Which strain along [001] under uniaxial stress gives Ti4Ta3VC8 (C2/m) a density of 8.781 g/cm³? A result within 0.010 g/cm³ counts as a hit. Runs are made with r2SCAN in VASP 6.6.1. Settings in between cannot be run. The allowed settings are -2.4, -1.2, 0, +1.2 and +2.4 %.

We start at +1.2 %. The result is 8.716 g/cm³. Our value is too low. It is known that stretching a crystal usually lowers its density. This points to -1.2 % as the next setting. With -1.2 %, the value is 8.839 g/cm³. Draw a straight line through the last two results. It meets the target near -0.1 %. The closest setting we can use is 0 %, which gives 8.777 g/cm³. This result matches 8.781 g/cm³ within the tolerance. So the search is complete.